The band gap of InPS4 (I-4) as a function of pressure

Calculations with PBE in VASP are used to answer one question: at which pressure does InPS4 (I-4) reach a band gap of 2.329 eV, within 0.005 eV? Runs can only be made at 0, 1, 2, 3 and 4 GPa.

The search begins at 3 GPa, and this run gives 2.283 eV.

Too low. Since one run gives no direction, the next run is at 1 GPa, and it yields 2.330 eV.

The run at 1 GPa gives 2.330 eV, which is close enough to 2.329 eV. The search ends after two runs.